Search among 12 crystals that contain europium for a maximum atomic spin moment of 6.91 μB, tolerance 0.01 μB. Each candidate run separately with PBE+U in VASP. Known from earlier runs: the volume per atom of each candidate. See the table.

```
candidate	structure	volume per atom (Å³)
Eu9PdW4	P6_3/mmc	31.9
EuIn4Pt4	P6_3/mmc	21.4
EuAlAu3Ge6	R-3c	20.5
Eu4ZrZn15	R-3m	21.2
EuMg2InPd3	Pmmn	21.3
EuAl12Tl16	I-43m	25.8
Eu2Al5Ag5	Pmmm	20.5
EuNi4B	P6/mmm	12.9
EuSc2O4	Pnma	12.8
EuLuInAu2	P4_2/mnm	24.6
EuTcGe	Pnma	20.7
EuGaAg2	Pnma	22.9
```

Among crystals that contain europium, earlier results link a larger volume per atom to a larger maximum atomic spin moment in most cases. The choice follows this.

First candidate: EuMg2InPd3. Maximum atomic spin moment: 6.74 μB. This is below the target, so a crystal with a larger volume per atom is next: Eu9PdW4, with 31.9 Å³. It gives 6.91 μB. So this crystal meets the target of 6.91 μB. Search finished after two runs.